At which biaxial strain in the (0001) plane does the volume per atom of In2Au3 (P-3m1) reach 21.200 Å³, within 0.040 Å³? We answer this with r2SCAN calculations in the unnamed plane-wave code. The available runs cover -1, 0, +1 and +2 % and no other settings.

The search begins at +1 %, which gives 21.461 Å³.

The value so far is too high. Since stretching a crystal usually gives it more volume, the next run moves to -1 %. It gives 20.958 Å³.

A linear estimate from the last two runs puts the target near 0.0 %. We run at 0 %, the closest available setting, and obtain 21.206 Å³.

With this, the target is met and the search is complete.